Target: volume per atom of 13.53 Å³ for Sr2ZrSnO6 (P4/mmm), within 0.05 Å³. Setting to vary: pressure. Calculations with CHGNet 0.3.0+D3(BJ) in the chgnet package. Settings are limited to 0, 3, 6, 9 and 12 GPa. Other values cannot be run.

First run at 12 GPa: 13.19 Å³. So far the value is too low. We know that pressure lowers the volume per atom. That points to 9 GPa, which gives 13.39 Å³. From a straight line through the last two results: about 6.9 GPa. Nearest setting, 6 GPa, gives 13.62 Å³. No setting meets the target. The target of 13.53 Å³ lies between the results for 6 GPa and 9 GPa. Neither result is within the tolerance. The closest is 6 GPa, with 13.62 Å³. A straight line between the two results reaches 13.53 Å³ at about 7.2 GPa.